The aim is to find the strain along [001] under uniaxial stress at which the minimum direct gap of GaN (zinc blende) comes to 1.54 eV, within 0.01 eV. Calculations with PBE in Quantum ESPRESSO 7.5 are used for this. Runs can be carried out at the following settings only: 0, +0.75, +1.5 and +2.25 %.

The search begins at +2.25 %, with a result of 1.47 eV. The first value, obtained at the extreme setting, falls short of the target. Only one side is left open, and the next run, with +1.5 %, gives 1.50 eV. The last two runs, joined by a straight line, point to about +0.50 %. At +0.75 %, the nearest setting available, the result is 1.54 eV. The target is 1.54 eV, and this result falls within the tolerance. The search ends after three runs.